For 14 crystals that contain magnesium, the elastic constant C13 is computed one by one with PET-OMat-S using UPET 0.3.1, until a value of 83 GPa within 3 GPa is found.

Values of the volume per atom are available for all candidates from earlier calculations. They are set out in the following table.

| candidate | structure | volume per atom (Å³) |
|---|---|---|
| Mg3Fe3As4 | P-43m | 18.5 |
| Mg2MnNi4RhC2 | I4/mmm | 11.5 |
| Mg4CdSe3S2 | I-4m2 | 25.9 |
| Mg2In3Ag3 | P-6m2 | 21.0 |
| Mg2Hg4SeS5 | P3m1 | 26.3 |
| MgBeCd2S4 | P3m1 | 22.4 |
| Mg2FeNi4RhC2 | I4/mmm | 11.4 |
| MgCuPBr | P4/mmm | 18.7 |
| MgMnO2 | P3m1 | 13.3 |
| Cs2Mg2BiSb | P4mm | 38.7 |
| Mg4PbSb2P2 | P4/mmm | 27.6 |
| MgZn4Se4S | R3m | 23.6 |
| Ba2MgS3 | P-3m1 | 27.8 |
| CaMgCdS3 | P-62m | 23.1 |

Among crystals that contain magnesium, those with a larger volume per atom have mostly been found to have a lower elastic constant C13. The choice is guided accordingly. For MgCuPBr, the first candidate, an elastic constant C13 of 42 GPa is calculated. The value falls short of the target. Next, Mg2FeNi4RhC2 is chosen for its smaller volume per atom (11.4 Å³), and 97 GPa is obtained. A straight line through the last two results puts the target at a volume per atom of about 13.3 Å³. Of the candidates left, MgMnO2 comes nearest, at 13.3 Å³. It gives 84 GPa. The crystal looked for is thus identified, its result matching the target of 83 GPa.